Search among 10 crystals that contain lead for a Young's modulus of 43.65 GPa, tolerance 7.00 GPa. Each candidate run separately with SevenNet-l3i5 in SevenNet.

Known from earlier runs: the mean nearest-neighbour distance of each candidate. See the table.

\begin{tabular}{lr}
\hline
candidate & mean nearest-neighbour distance (Å) \\
\hline
LiPbBr3 (cubic perovskite) & 3.2147 \\
HfSi4PbN8 (P1) & 1.7825 \\
ZnHgPb6S8 (P2/m) & 2.6624 \\
Cr3NiPb4 (P-3m1) & 2.7922 \\
BaSn2PbO6 (Amm2) & 2.1948 \\
La2SnPbO6 (R-3) & 2.2048 \\
Pb4SeS3 (P2/c) & 2.9966 \\
CaSn2PbO6 (Fm-3m) & 2.2178 \\
Pb2Sb3AsO12 (P312) & 2.0332 \\
SrHf2PbO6 (Fm-3m) & 2.2465 \\
\hline
\end{tabular}

Earlier results on crystals that contain lead: as the mean nearest-neighbour distance rises, the Young's modulus mostly falls. A larger mean nearest-neighbour distance usually means a lower Young's modulus. This guides which candidate to try.

First candidate: La2SnPbO6. Young's modulus: 99.58 GPa. Too high. Next comes ZnHgPb6S8, whose mean nearest-neighbour distance is larger at 2.6624 Å. Its result is 36.74 GPa. This is the one. We stop here.